# Searching among crystals that contain aluminium for a given longitudinal speed of sound

Our search covers 12 crystals that contain aluminium. The target is a longitudinal speed of sound of 7.3 km/s with a tolerance of 0.2 km/s. Each step is one calculation with MACE-MPA-0 in MACE.

We start from values found in earlier calculations. The following table gives the mean nearest-neighbour distance for each candidate.

\begin{tabular}{lrr}
\hline
candidate & structure & mean nearest-neighbour distance (Å) \\
\hline
Ta3NbAl4O16 & Immm & 1.957 \\
AlFe3N4 & R3m & 1.845 \\
AlGa2P2N & P3m1 & 2.180 \\
AlP & wurtzite & 2.380 \\
HfTiAlCuO6 & R3 & 1.939 \\
YTiAl2O6 & R3 & 1.956 \\
Zn2AlCuTe4 & I-42m & 2.643 \\
ScAl2Ga5O12 & R3 & 1.931 \\
ScAl2InSe6 & R3 & 2.595 \\
Hf2AlSi2 & Immm & 2.538 \\
Al2GaIn3Sb3As3 & Pm & 2.599 \\
ScAl3In2N6 & P3m1 & 1.982 \\
\hline
\end{tabular}

For crystals that contain aluminium, earlier results suggest a pattern. Where the mean nearest-neighbour distance is larger, the longitudinal speed of sound is mostly lower. We let this guide the search.

1. We begin with Hf2AlSi2. Its longitudinal speed of sound comes out as 5.4 km/s.
2. The result falls short of the target. So we look for a smaller mean nearest-neighbour distance and take AlGa2P2N, with 2.180 Å. Its result is 6.5 km/s.
3. A straight line through the last two results puts the target at a mean nearest-neighbour distance of about 1.920 Å. Of the crystals left, ScAl2Ga5O12 comes nearest, with 1.931 Å. It gives 7.8 km/s.
4. A linear estimate from the last two results points to a mean nearest-neighbour distance of about 2.027 Å. Among the remaining crystals, ScAl3In2N6 is closest at 1.982 Å, and it yields 7.2 km/s.

That value is near enough to the target, and we stop here with this crystal.